## BeO (wurtzite): adjusting strain along [0001] under uniaxial stress to reach a wanted band gap

To see at which strain along [0001] under uniaxial stress BeO (wurtzite) attains a band gap of 7.419 eV, within 0.009 eV, we run a sequence of calculations with LDA in FLEUR. The structures used here were not relaxed with the same method. They had been relaxed earlier with PBEsol. The calculations are limited to a fixed set of settings, namely -1.6, -0.8, 0, +0.8 and +1.6 %, and no values in between are available.

The first run, at 0 %, gives 7.562 eV. The value is above the target. With a single point the direction is not yet known, so a second run follows at +0.8 %. It gives 7.507 eV. A linear estimate from the last two runs puts the target at roughly +2.08 %. The nearest setting is +1.6 %, which gives 7.413 eV. This is within the tolerance, and the search is complete after three runs.